Using PBEsol as run in ABINIT, calculations are performed for AlInP2 (R3m) at several values of the pressure until its lattice parameter c lies within 0.01 Å of 19.63 Å. Runs can be carried out only at 0, 0.5, 1 and 2 GPa, so the answer has to be found among these settings.

At 0 GPa, the first run gives a value of 19.67 Å. Pressure usually shortens the lattice parameters, as is known from physics. With the current value too high, this fixes the side on which the next setting lies, and 1 GPa was therefore run. Its result was 19.59 Å.

The last two runs define a straight line that crosses the target at about 0.50 GPa. Of the available settings, 0.5 GPa is closest, and it yields 19.63 Å. With this result the target of 19.63 Å is met within the tolerance, and the search ends.